Band gap across crystals that contain lanthanum: finding a crystal with a set value

Among 11 crystals that contain lanthanum, we search for one with a band gap of 3.0 eV within 0.2 eV, calculating each candidate separately with PBEsol in GPAW 26.7.0. These values were computed on structures relaxed beforehand with PBE. The table gives the known mean atomic mass of the candidates.

| candidate | structure | mean atomic mass (u) |
|---|---|---|
| LaB3O6 | C2 | 27 |
| Ba2LaTaO6 | Fm-3m | 69 |
| LaLuTa2O8 | P2 | 67 |
| LaAl2BiO6 | P4/mmm | 50 |
| LaYAl2O6 | I-42m | 38 |
| LaAgSeO | P3m1 | 85 |
| La2Al4Cu3Ag3 | Amm2 | 75 |
| LaLu2TiO6 | P3m1 | 63 |
| La2Al4Ag3Pd3 | Amm2 | 86 |
| LaPb2PS6 | C2/m | 78 |
| CaLaAlO4 | I4mm | 39 |

To guide the choice, we use a trend from earlier results for crystals that contain lanthanum: those with a higher mean atomic mass mostly have a smaller band gap.

Starting with La2Al4Cu3Ag3, the calculation gives a band gap of 0.0 eV. To bring the value up, the next candidate has a lower mean atomic mass: LaYAl2O6 (38 u). It returns 3.6 eV. From a linear estimate, the target corresponds to a mean atomic mass near 44 u. The closest remaining crystal is CaLaAlO4, at 39 u, and its result is 3.0 eV. With this crystal the search ends after three runs.